# Picking a crystal by Fermi velocity among crystals of space group P-3m1

The goal is a Fermi velocity of 7.195 ×10⁵ m/s, within 0.100 ×10⁵ m/s. There are 8 crystals of space group P-3m1 to choose from, and each is calculated with PBE in FLEUR MaX-R8.1 only when needed.

The mean atomic mass of each candidate is already known and is listed below:

```
candidate	mean atomic mass (u)
ZrMoN2	53.80
CoNiAs2	66.87
TaSn	149.83
HfMoN2	75.61
TiMoN2	42.96
InAuSn2	137.30
TiWN2	64.93
WMoN2	76.95
```

For crystals of space group P-3m1, the mean atomic mass and the Fermi velocity mostly rise together in earlier results, with a higher mean atomic mass going with a higher Fermi velocity. The choice below follows this. We start with InAuSn2. Its Fermi velocity comes out as 9.305 ×10⁵ m/s. The result is too high, so the search moves to a lower mean atomic mass. For WMoN2, with 76.95 u, the value is 7.241 ×10⁵ m/s. Here the search ends, since this is the crystal we wanted.